Calculations with LDA in GPAW are used to find the biaxial strain in the (0001) plane at which Sr2TaBiO6 (R-3) has a band gap of 2.220 eV, to within 0.009 eV. The geometries were taken from an earlier relaxation with PBEsol. Calculations are available for 0, +1, +2 and +3 % only.

Starting at +2 %, a value of 2.164 eV is obtained. The value is too low. Since one run does not show which way to go, a second run is made at +1 %, giving 2.222 eV. The target is thus met within the tolerance after two runs. An interpolation between the runs gives about +1.03 % as the setting for exactly 2.220 eV.